The question here is at which pressure the lattice parameter c of FeCoNi6B4 (Amm2) reaches 6.99 Å, within 0.01 Å. We answer it with PET-OMat-S calculations in UPET. Runs can be done at 0, 4, 8 and 12 GPa, but not at any setting in between or beyond.

The first run, at 0 GPa, gives 7.02 Å. Physics helps here: pressure usually shortens the lattice parameters. As the current value is too high, we move to 8 GPa. The result is 6.96 Å. A straight line through the last two runs reaches the target at about 4.0 GPa. The nearest available setting is 4 GPa, which gives 6.99 Å. That meets the target of 6.99 Å. The search is complete after three runs.